For CaF2 (fluorite), we search for the strain along [001] under uniaxial stress that gives a volume per atom of 13.449 Å³ within 0.005 Å³, using r2SCAN in GPAW 26.7.0. The data set contains runs at 0, +0.5, +1 and +1.5 % only.

We start at 0 % and obtain 13.337 Å³. The current value is too low, and stretching a crystal usually gives it more volume. The search therefore continues with +1 %, where it finds 13.410 Å³. A straight line through the last two runs reaches the target at about +1.53 %. The nearest available setting is +1.5 %, which gives 13.447 Å³. With this result inside the tolerance, the search is complete.